Work function of TaNbN2 (P-6m2) as a function of thickness of a film with (11-20) faces

We want the thickness of a film with (11-20) faces at which TaNbN2 (P-6m2) has a work function of 3.85 eV, with a tolerance of 0.01 eV. Each run is an LDA calculation in SIESTA. All structures had first been relaxed with PBE. The properties were then calculated with another method. For this question, the set of allowed settings is fixed: 4.4, 5.9, 7.4 and 8.9 Å.

We start at 5.9 Å. The result is 4.04 eV.

The value is above the target. With only one run we cannot tell which way to move, so we try 8.9 Å. The result is 4.11 eV.

That step was in the wrong direction. A run at 4.4 Å, on the other side, gives 3.85 eV.

This result is within the tolerance, and the search ends after three runs.

For reference, the runs described so far are given below in the order of calculation.

\begin{tabular}{lr}
\hline
thickness (Å) & work function (eV) \\
\hline
5.9 & 4.04 \\
8.9 & 4.11 \\
4.4 & 3.85 \\
\hline
\end{tabular}